For Ta3WO8 (Pmmm) I wanted the strain along [100] under uniaxial stress at which the transverse strain reaches −0.48 %, within 0.04 %. I searched for it with PBE calculations in VASP. The settings are limited to -1.6, -0.8, +0.8 and +1.6 %, so any run has to use one of them.

At −1.6 %, the first run gave 0.43 %. At this point the result was too high. It is known that a crystal that is stretched in one direction usually shrinks across it, and that told me which side to search on. The next setting was −0.8 %, with a result of 0.22 %. The last two runs put the target at about +1.87 % on a straight line. At +1.6 %, the nearest available setting, I got −0.46 %. Since this lies within the tolerance, no further runs were needed. The search took three runs in total.